### Finding the thickness of a hydrogen-capped film with (110) faces that gives SiGe (zinc blende) a chosen minimum direct gap

At which thickness of a hydrogen-capped film with (110) faces does the minimum direct gap of SiGe (zinc blende) come to 1.45 eV, within 0.06 eV? We determine this with r2SCAN in VASP. For the structures, we rely on a prior relaxation with PBEsol. Only the settings 3.9, 5.9, 7.9 and 9.8 Å are open to calculation.

A first calculation at 9.8 Å gives 1.32 eV. A first result below the target at the outermost setting leaves only one direction open. The search therefore turns to 7.9 Å and finds 1.48 eV. With this value inside the tolerance, no further run is needed.